**Which of the crystals of space group P2/m has the wanted band gap**

Target: a band gap of 2.6 eV, within 0.2 eV. Candidates: 11 crystals of space group P2/m. Each is calculated in turn with HSE06 in VASP. All geometries come from an earlier relaxation with PBEsol.

The mean atomic mass of each candidate is already known:

| candidate | mean atomic mass (u) |
|---|---|
| BaCaMg4P4 | 40 |
| Mg4ZrSnO8 | 31 |
| Mg4TiSnO8 | 28 |
| Zr3GeO8 | 40 |
| HfW3O8 | 72 |
| AlInCu2O4 | 42 |
| Al5InN6 | 28 |
| Hf2SiGeO8 | 49 |
| MnCr3Se4 | 66 |
| Mg4HfSnO8 | 37 |
| La4SeSO4 | 73 |

The choice is guided by earlier results for crystals of space group P2/m: where the mean atomic mass is higher, the band gap is mostly smaller.

1. The first candidate is Mg4TiSnO8, with a band gap of 4.5 eV.
2. That is too high, so the next candidate has a higher mean atomic mass: AlInCu2O4, at 42 u. It gives 2.5 eV.

That matches 2.6 eV within the tolerance. The search stops after two runs.